Search among crystals that contain nitrogen for a target bulk modulus

For 9 crystals that contain nitrogen, the question is which one has a bulk modulus of 209.60 GPa within 3.00 GPa. Runs use r2SCAN+D3(BJ)-ATM with the unnamed code, one crystal at a time.

The table lists the formation energy of every candidate, taken from earlier calculations.

```
candidate          formation energy (eV/atom)
MgZn2Si3N6 (P31m)                     -0.7960
Sc4InN5 (I4/m)                        -1.7795
ScInN2 (P3m1)                         -1.0338
InBPN (P3m1)                          -0.2632
In4SbN3 (P-43m)                        0.2008
AlBPN (P3m1)                          -0.8943
TaNbN2 (P-6m2)                        -1.3287
GaBPN (P3m1)                          -0.5273
YScInN3 (Imm2)                        -1.3742
```

Earlier results for crystals that contain nitrogen show that those with a higher formation energy mostly have a lower bulk modulus. This trend guides the choice of candidates, and it applies only to crystals that contain nitrogen.

1. First candidate: AlBPN, giving 179.03 GPa.
2. Too low: the search moves to a lower formation energy, choosing ScInN2 (-1.0338 eV/atom). The result is 144.52 GPa.
3. ScInN2 goes against the expected trend and lands further from the target. The formation energy alone does not decide, and the search goes on. The next candidate, Sc4InN5, has a lower formation energy of -1.7795 eV/atom and gives 210.97 GPa.

This matches the target of 209.60 GPa within the tolerance, so the crystal is the one looked for.